For VW (Cmmm), we seek the biaxial strain in the (001) plane at which the density equals 13.077 g/cm³ within 0.020 g/cm³, using CHGNet 0.3.0 calculations in the chgnet package. For reference, the available settings are -4.5, -3, -1.5 and 0 %, and no others.

A first run is made at -3 %. The result is 13.347 g/cm³. The current value is too high. From physics, stretching a crystal usually lowers its density, so the search steps to -1.5 %. This gives 13.184 g/cm³. A straight line through the last two runs reaches the target at about -0.5 %. The nearest available setting is 0 %, which gives 13.069 g/cm³. That is close enough to the target of 13.077 g/cm³, and the search stops here.